Which of 14 crystals of space group Pmm2 that contain platinum has a density of states near the Fermi level of 1.35 states/eV per atom, within 0.04 states/eV per atom? We calculate the density of states near the Fermi level with PBEsol in GPAW, one candidate at a time. We start from the mean nearest-neighbour distance of each candidate, which earlier calculations provide. The values are collected below.

| candidate | mean nearest-neighbour distance (Å) |
|---|---|
| PtIrWMo | 2.7218 |
| PtRhMo2 | 2.7238 |
| LaPt2SiGe | 2.6216 |
| PtIrW2 | 2.7286 |
| In2Cd3Pt3 | 2.8451 |
| Zn3Pt3Sn2 | 2.6389 |
| Zn3Pt3Sb2 | 2.6270 |
| Ga2Cd3Pt3 | 2.7306 |
| Ni2PdPt | 2.5591 |
| FeNi2Pt | 2.5209 |
| CoNi2Pt | 2.4994 |
| Zn3In2Pt3 | 2.6721 |
| FeCo2Pt | 2.5152 |
| Mn2FePd4Pt | 2.6586 |

Among crystals of space group Pmm2 that contain platinum, earlier results show the density of states near the Fermi level mostly falling as the mean nearest-neighbour distance rises: a larger mean nearest-neighbour distance usually means a lower density of states near the Fermi level. This guides the search. Our first run is for LaPt2SiGe, which gives 0.53 states/eV per atom. Too low. Next is CoNi2Pt, whose mean nearest-neighbour distance is smaller, at 2.4994 Å. Its result is 1.33 states/eV per atom. That is close enough to the target of 1.35 states/eV per atom, so the search ends with this crystal after two runs.